### Looking through crystals of space group P6_3mc that contain carbon for the right transverse speed of sound

Goal: find a crystal among 16 crystals of space group P6_3mc that contain carbon with a transverse speed of sound of 7.638 km/s ± 0.200 km/s. Each candidate gets its own PBEsol run in VASP 6.6.1. The table lists the volume per atom of each candidate, known from previous calculations.

| candidate | volume per atom (Å³) |
|---|---|
| HfSiC2 | 13.0 |
| ZrSiC2 | 13.2 |
| Si2SnC3 | 12.1 |
| CuTeCN | 22.8 |
| TiSi2C3 | 11.2 |
| TaGaC2 | 13.2 |
| AlInCO | 12.3 |
| AlGaCO | 10.6 |
| Si2PbC3 | 12.7 |
| Si2GeC3 | 10.9 |
| SiC | 10.4 |
| LiCSN | 20.3 |
| WSiC2 | 11.6 |
| CuSeCN | 19.2 |
| SnC | 15.9 |
| MoSiC2 | 11.5 |

The choice leans on earlier results for crystals of space group P6_3mc that contain carbon, where a larger volume per atom has mostly meant a lower transverse speed of sound.

1. The first run is for HfSiC2: 2.764 km/s.
2. That's too low, so next is a crystal with a smaller volume per atom: AlGaCO, at 10.6 Å³. It gives 4.323 km/s.
3. The result is below the target, so the next candidate should have a smaller volume per atom. SiC has 10.4 Å³ and comes out at 7.615 km/s.

That matches the target of 7.638 km/s, and the search is done after three runs.